Let us find, among 8 crystals of four elements, one whose volume per atom is 22.978 Å³ within 0.500 Å³. We calculate the candidates one by one with r2SCAN in the unnamed plane-wave code. The candidates and their known mean atomic mass are as follows.

```
candidate    structure  mean atomic mass (u)
Al3Ga2InSb6         Pm                    89
NbGa2SbO8           Cm                    40
ZrWMo2Si4         Pmm2                    72
KLaHf2Se6       P4/mmm                   101
TiZnCu2S4          I-4                    46
Ba2RuPbO6       P4/mmm                    68
Zr2HfSi3O12         P2                    35
AlGa2SbP2         Imm2                    58
```

This trend holds for crystals of four elements in earlier results: a higher mean atomic mass mostly comes with a larger volume per atom. It helps us decide which candidate to try. We start with Zr2HfSi3O12, which gives 15.519 Å³. Being below the target, the result points to a higher mean atomic mass. For AlGa2SbP2 (mean atomic mass 58 u), the calculation gave 23.025 Å³. The result is close enough, so the search can stop here with this crystal.